The task is to find the strain along [1-100] under uniaxial stress at which the uniaxial stress of Al2GaAs3 (P3m1) reaches 0.9 GPa, within 0.2 GPa. PBEsol calculations in VASP provide the answer. We can run calculations only at -1.6, -0.8, +0.8 and +1.6 %.

The first run, at +1.6 %, gives 1.7 GPa. The current result is too high, and more stretching needs more tensile stress. The search therefore tries -0.8 % next and obtains -0.9 GPa. A straight line through the last two runs reaches the target at about +0.86 %. The nearest available setting is +0.8 %, which gives 0.9 GPa. This lies within the tolerance around the target of 0.9 GPa, so the search stops after three runs.